Question: at which biaxial strain in the (010) plane does the mean nearest-neighbour distance of ZrS2 (P2_1/c) reach 2.529 Å, within 0.001 Å? Calculations with PET-OMAD-S in UPET are used to find out. The available settings are -1.6, -0.8, 0, +0.8 and +1.6 %, and no others can be run.

Starting at 0 %, the calculation gives 2.533 Å.

With the value above target, the next run goes to -0.8 % to see the trend. It gives 2.538 Å.

On a linear estimate the target lies at about +0.64 %. The closest setting that can be run is +0.8 %: 2.529 Å.

Close enough to 2.529 Å. Stopped after three runs.

Each run from the steps above appears here in sequence.

\begin{tabular}{lr}
\hline
strain (\%) & mean nearest-neighbour distance (Å) \\
\hline
0 & 2.533 \\
-0.8 & 2.538 \\
0.8 & 2.529 \\
\hline
\end{tabular}